For Co3Si2Ge (Cmmm), the net spin moment per atom should reach 0.21 μB, within 0.01 μB. The biaxial strain in the (010) plane needed is found with PBEsol in VASP. Calculations are available only at -2, -1, 0, +1 and +2 %.

At 0 %, the first run gives 0.25 μB. Too high, but a single run gives no direction. A second run at −1 % gives 0.22 μB. That lies close enough to the target of 0.21 μB, and the search stops here.